Runs with PBEsol in VASP 6.6.1 are used to find the biaxial strain in the (0001) plane that brings the Fermi velocity of CrNiAs2 (P-3m1) to 3.75 ×10⁵ m/s, within 0.01 ×10⁵ m/s. The choice is limited to -0.5, 0, +0.5 and +1 %, since runs are possible only there.

At 0 %, the first run gives 3.72 ×10⁵ m/s. The value is too low. With one run the direction is unknown, so a second is made at +1 %, giving 3.84 ×10⁵ m/s.

The target lies between the results at 0 % and +1 %, so the next run is at +0.5 %, between them. It gives 3.79 ×10⁵ m/s. The target of 3.75 ×10⁵ m/s falls between the results for the adjacent settings 0 % and +0.5 %, and neither is within the tolerance. Interpolation gives about +0.21 %. Of the settings available, 0 % is closest, with 3.72 ×10⁵ m/s.

The complete set of runs, in chronological order, is given in the table.

```
strain (%)  mean Fermi velocity (×10⁵ m/s)
0                                     3.72
1                                     3.84
0.5                                   3.79
```